This section describes a search among 11 crystals of three elements for a longitudinal speed of sound of 6.2 km/s, within a tolerance of 0.1 km/s. Each candidate was calculated in turn with rev-vdW-DF2 as implemented in CP2K. Before the search, the mean atomic mass of each candidate was already available. It is listed below.

```
candidate         structure  mean atomic mass (u)
Pb2TeS               P4/mmm                143.51
Ge4SeS3                 R3m                 58.21
ScInN2                 P3m1                 46.95
BaAl2Te4               I422                100.24
GaAlN2                P-4m2                 31.18
SrHfO3     cubic perovskite                 62.82
KSnP                 P6_3mc                 62.93
Pb4Te3S               Pm-3m                155.46
LiIn2Rh             Heusler                 84.87
TaW2Mo                F-43m                161.15
Sc2ZnPd             Heusler                 65.43
```

Among crystals of three elements, a higher mean atomic mass mostly goes with a lower longitudinal speed of sound, according to earlier results. This guides which candidate to try next.

The search begins with LiIn2Rh. Its longitudinal speed of sound is 4.1 km/s. The result falls short of the target, which points to a crystal with a lower mean atomic mass. For GaAlN2, with 31.18 u, the value is 8.4 km/s. A straight line through the last two results puts the target at a mean atomic mass of about 58.65 u. Of the candidates left, Ge4SeS3 comes nearest (58.21 u), and it gives 4.2 km/s. Fitting a straight line to the last two results gives a mean atomic mass of about 45.34 u for the target. The next candidate is ScInN2 (46.95 u), the nearest one remaining, which gives 6.2 km/s. That matches the target of 6.2 km/s, so this is the crystal sought, found after four runs.